### Adjustment of pressure to meet a minimum direct gap specification for TiSnS4 (P3m1)

The task is to locate the pressure at which TiSnS4 (P3m1) reaches a minimum direct gap of 0.51 eV, with a tolerance of 0.01 eV. Calculations were done with PBE+D3(BJ) in GPAW. Only the following settings can be checked: 0, 0.5, 1, 1.5 and 2 GPa.

Starting at 0 GPa yields 0.58 eV. Too high at the extreme setting means every candidate left lies on one side of it. The next run uses 0.5 GPa and returns 0.55 eV. From the last two points, a linear estimate places the target at about 1.17 GPa. The run at 1 GPa, the closest setting, returns 0.51 eV. Since this is within tolerance, the search ends after three runs.